The goal is a mean nearest-neighbour distance of 2.0505 Å for AlN (rock salt), within 0.0008 Å. We vary the strain along [111] under uniaxial stress and calculate with MEAM in LAMMPS 22 Jul 2025. Calculations are available only at -1, 0, +1 and +2 %.

The first run, at 0 %, gives 2.0456 Å. Because stretching a crystal usually moves its atoms apart, a result that is too low points to +2 %. That setting gives 2.0564 Å. The last two runs suggest, by a straight line, about +0.9 %. The closest setting we can use is +1 %. It yields 2.0508 Å. The result lies within the tolerance. The search ends after three runs.